At which share of Al replaced by In does the density of Al6SbAs3P2 (Cm) reach 4.72 g/cm³, within 0.09 g/cm³? PBE calculations in the unnamed plane-wave code answer this. The accessible settings are limited to 0, 16.7, 66.7, 83.3 and 100 %.

The first run, at 0 %, gives 3.35 g/cm³.

Since the first run sat at the edge of the available settings and fell short of the target, the search can move in one direction only. 16.7 % comes next and yields 3.73 g/cm³.

A straight line through the two latest results meets the target near 60 %, so the next run uses 66.7 % and gives 4.68 g/cm³.

This is within the tolerance, so the search ends.